We look among 13 crystals that contain lutetium for one whose shear modulus is 39.23 GPa, to within 3.00 GPa. Each candidate is calculated separately with MACE-MPA-0 in MACE.

Known mean nearest-neighbour distances of the candidates, from earlier calculations:

```
candidate             mean nearest-neighbour distance (Å)
EuLu3Cd2Hg2 (P-4m2)                                3.1871
LuYSi2O7 (C2/c)                                    1.7500
Lu2CoPtC2 (Pmmm)                                   2.0590
LuAg (CsCl type)                                   3.0901
LuGa3O6 (R3)                                       1.9741
LuTaO4 (Pc)                                        1.9686
LuTiB4 (Immm)                                      2.0224
LuYSi2O7 (C2)                                      1.7507
LaLuS3 (C2/m)                                      2.7155
Lu2Si3N4O3 (P-42_1m)                               1.7852
LuMg2 (P6_3/mmc)                                   3.2448
Lu2ScAlO6 (C2/m)                                   1.9895
CaLu2ZrCu4 (R-3m)                                  2.8207
```

Among crystals that contain lutetium, a larger mean nearest-neighbour distance has mostly gone with a lower shear modulus in earlier results, so the search uses that.

The first run, for LuYSi2O7 (C2/c), gives 63.69 GPa. Since that is too high, we pick a crystal with a larger mean nearest-neighbour distance, namely LuTiB4 at 2.0224 Å. It gives 228.77 GPa. That is further off, although the mean nearest-neighbour distance of LuTiB4 pointed the other way. So the mean nearest-neighbour distance is only a guide. The search continues. Since that is too high, we pick a crystal with a larger mean nearest-neighbour distance, namely LuMg2 at 3.2448 Å. It gives 11.93 GPa. The last two results, on a straight line, point to a mean nearest-neighbour distance of about 3.0909 Å. LuAg is closest with 3.0901 Å and gives 37.91 GPa. That matches the target of 39.23 GPa, so this crystal is the one, found after four runs.